Which of 10 crystals that contain tin has an effective hole mass of 0.66 mₑ, within 0.02 mₑ? To find out, the effective hole mass is calculated with rev-vdW-DF2 in VASP for one candidate at a time.

The following table gives the band gap for each candidate. All values come from earlier calculations.

| candidate | structure | band gap (eV) |
|---|---|---|
| MgSn3O4 | Pmm2 | 0.634 |
| HfSn2SeS5 | Cm | 0.438 |
| Zr2Sn3Se5S5 | P3m1 | 0.482 |
| SrSn3O4 | Cm | 0.836 |
| SnBi4Te7 | P-3m1 | 0.306 |
| Ge5Sn3Se8 | P1 | 0.603 |
| Sn5PbO8 | P-1 | 1.244 |
| HfSn2S6 | C2/m | 0.489 |
| Sn2Se3S | P2/m | 0.478 |
| ScSnSbTe4 | R3m | 0.413 |

For crystals that contain tin, earlier results indicate that the effective hole mass is mostly larger where the band gap is larger. The choice of candidates follows this trend.

We begin with Ge5Sn3Se8, whose effective hole mass comes out at 0.40 mₑ. This is too low, so the next candidate should have a larger band gap. We take SrSn3O4, with a band gap of 0.836 eV, and obtain 1.17 mₑ. A linear estimate based on the last two points places the target at a band gap of roughly 0.682 eV. We therefore calculate MgSn3O4, whose band gap of 0.634 eV is closest, and obtain 0.73 mₑ. The outcome of this search is negative. Judging from the values already obtained and from the rule that guided the choice of candidates, the crystal sought would have a band gap somewhere between 0.603 eV and 0.634 eV. Among the candidates not yet tried, there is none in this range. The closest value we obtained was 0.73 mₑ, for MgSn3O4.